Determination of the strain along [0001] under uniaxial stress at which CdSe (wurtzite) attains a specified volume per atom

Calculations with PBEsol in GPAW 26.7.0 are carried out at several values of the strain along [0001] under uniaxial stress until the volume per atom of CdSe (wurtzite) lies within 0.020 Å³ of 27.951 Å³. Calculations are available at the following settings only: -2, -1, 0, +1 and +2 %.

The initial run is made at 0 % and gives 28.016 Å³. It is known that stretching a crystal usually gives it more volume. With the current value too high, the appropriate next setting is therefore −2 %, giving 27.813 Å³. Linear estimation from the last two runs suggests −0.6 %. Taking the nearest available setting, −1 %, one obtains 27.915 Å³. Between the adjacent settings −1 % and 0 % the result passes through the target of 27.951 Å³, but neither value is within the tolerance. The best available is −1 %, at 27.915 Å³. By linear interpolation the target would be reached at about −0.6 %.